### Matching a wanted effective hole mass within crystals of space group Amm2

Among 10 crystals of space group Amm2, one is sought whose effective hole mass is 0.25 mₑ within 0.05 mₑ. Calculations with r2SCAN in the unnamed plane-wave code are run on one candidate after another.

For reference, the table below gives the minimum direct gap of the candidates, taken from earlier calculations.

```
candidate  minimum direct gap (eV)
KScTi2O6                      3.49
SnPN3                         2.04
Mg2ZnCdO4                     2.05
Al4SbAs3                      1.18
KScZr2O6                      4.23
NbGaPb2O6                     2.55
GePN3                         1.59
KScHf2O6                      4.19
CaHf2SnO6                     3.71
ScPb2SbO6                     1.74
```

Among crystals of space group Amm2, a larger minimum direct gap has mostly gone with a larger effective hole mass in earlier results. That guides the choice here. The first candidate is KScZr2O6. Its effective hole mass comes out at 1.80 mₑ. The last result sits above the target. Next comes GePN3, with its smaller minimum direct gap of 1.59 eV, and it gives 0.85 mₑ. The result is too high. We move to Al4SbAs3, whose minimum direct gap is smaller at 1.18 eV, and get 0.25 mₑ. Found it after three runs. The search ends.